Among 9 crystals of space group P4/mmm, we look for one with a volume per atom within 0.600 Å³ of 12.965 Å³. Calculations with PBEsol in VASP are run for one candidate at a time.

Each candidate's mean atomic mass is already available, as the table shows.

| candidate | mean atomic mass (u) |
|---|---|
| Ta2MnFe | 118.17 |
| CeSm | 145.24 |
| Ti2GaAgO6 | 36.93 |
| In4BrCl3 | 80.69 |
| Hf3TiN4 | 79.92 |
| Hf3TiO8 | 59.28 |
| AlInP2 | 50.94 |
| NiPd | 82.56 |
| TiAg2Au | 115.14 |

Among crystals of space group P4/mmm, a higher mean atomic mass mostly goes with a larger volume per atom, according to earlier results. We use this to choose the next candidate.

For the first candidate, Hf3TiO8, the calculation gives 10.214 Å³.

Since the value is too low, we choose Hf3TiN4, whose mean atomic mass is higher, at 79.92 u. Its result is 10.914 Å³.

The linear estimate from the last two results is a mean atomic mass of about 140.40 u. Of the crystals left, CeSm, at 145.24 u, is nearest, and it gives 27.136 Å³.

From a straight line through the two latest results, we expect the target near a mean atomic mass of 88.18 u. The nearest remaining candidate is NiPd, with 82.56 u, which gives 12.601 Å³.

Its value matches the target of 12.965 Å³ within the tolerance, and the search stops after four runs.